You want to know what share of Ga replaced by Al brings the mean nearest-neighbour distance of Ga3In3Se4S2 (Cm) to 2.5081 Å, give or take 0.0009 Å. I find out with PBE+D3(BJ) in SIESTA 5.4.2. The available runs cover 0, 33.3, 66.7 and 100 %, with nothing in between.

Starting at 0 %, I get a value of 2.5251 Å.
The first run was made at an extreme of the available settings, and the value obtained was too high. Only the settings on one side therefore remain, and 33.3 % is taken next. It gives 2.5146 Å.
Going by a straight line through the last two points, the target lies at about 54 %. So I take 66.7 %, the nearest setting, which gives 2.5103 Å.
The last step goes the right way but not far enough, so I move on to 100 %. It gives 2.5078 Å.
This meets the target 2.5081 Å within the tolerance, so no further runs are needed.

You can find every run from above in this table, kept in the order in which I made them.

| share replaced (%) | mean nearest-neighbour distance (Å) |
|---|---|
| 0 | 2.5251 |
| 33.3 | 2.5146 |
| 66.7 | 2.5103 |
| 100 | 2.5078 |